Among 11 crystals that contain arsenic, which has an effective electron mass of 0.200 mₑ? We accept a deviation of 0.010 mₑ. The effective electron mass comes from GLLB-SC calculations in GPAW, one candidate at a time. All crystal structures had been relaxed with r2SCAN before these calculations.

The band gap of every candidate is known from earlier calculations. The table lists them.

```
candidate             band gap (eV)
As2Se3 (Pnma)                  1.08
AlAs (zinc blende)             2.51
ZnSiAsP (Cc)                   2.01
Cd2SiGeAs4 (I-4)               0.56
B3SbAs2 (Imm2)                 1.24
BaSrCd4As4 (P-3m1)             0.72
MgGeAsP (I2_12_12_1)           2.25
GaAlAs2 (R3m)                  1.55
Ga3AlAs4 (P3m1)                1.20
Al2InAs2P (I-4m2)              2.26
BAs (zinc blende)              1.73
```

In crystals that contain arsenic, a larger band gap tends to come with a larger effective electron mass. Earlier results show this, and it steers the next pick. The first candidate is BaSrCd4As4. Its effective electron mass comes out as 0.076 mₑ. The result falls short of the target, so a larger band gap is needed. B3SbAs2 has 1.24 eV and gives 0.294 mₑ. With a straight line through the last two results, we expect the target near a band gap of 1.02 eV. We take As2Se3 (1.08 eV) and get 0.204 mₑ. The target was 0.200 mₑ, and this crystal meets it. We stop after three runs.